### Finding the biaxial strain in the (001) plane at which CeO2 (fluorite) has the desired minimum direct gap

The aim is to find the biaxial strain in the (001) plane at which the minimum direct gap of CeO2 (fluorite) comes to 2.120 eV, within 0.005 eV. Calculations with PBEsol in FLEUR are used for this. Calculations are possible at -1, -0.5, 0, +0.5 and +1 % and at no other settings.

The initial run at +1 % gives a value of 2.038 eV. The first value, obtained at the extreme setting, falls short of the target. Only one side is left open, and the next run, with 0 %, gives 2.101 eV.

By a linear estimate from the last two runs, the target lies near -0.30 %. The closest available setting, -0.5 %, gives 2.119 eV. This value meets the tolerance, and no further runs are needed.

All runs described above are listed below in the order in which they were made.

\begin{tabular}{lr}
\hline
strain (\%) & minimum direct gap (eV) \\
\hline
1 & 2.038 \\
0 & 2.101 \\
-0.5 & 2.119 \\
\hline
\end{tabular}